At which biaxial strain in the plane normal to [001] does the volume per atom of TiB2 (P6/mmm) reach 8.71 Å³, within 0.01 Å³? Calculations with PBEsol in the unnamed code answer this. At settings other than -4.37, -4.21, -0.51, 0, +0.22, +0.93, +2.59, +2.84 and +4.37 %, no runs can be done.

At 0 %, the first run gives 8.37 Å³. It is known that stretching a crystal usually gives it more volume. With the current value too low, that points to +2.84 %, and the run there gives 8.74 Å³. By a linear estimate, the target lies at about +2.61 %. Running at the nearest setting, +2.59 %, yields 8.71 Å³. The target of 8.71 Å³ is met within the tolerance, and the search is complete after three runs.